The question here is at which isotropic strain the shortest interatomic distance of HgSe (zinc blende) reaches 2.679 Å, within 0.005 Å. We answer it with LDA calculations in the unnamed plane-wave code. Runs can be done at -3, 0, +1.5 and +2 %, but not at any setting in between or beyond.

At 0 %, the first result is 2.625 Å.

So far the value is too low. Since stretching the lattice lengthens the bonds, the next setting to try is +1.5 %, which gives 2.665 Å.

A linear estimate from the last two runs points to about +2.02 %. We use +2 %, the nearest setting we can run, and obtain 2.678 Å.

This result is close enough, so no further runs are needed.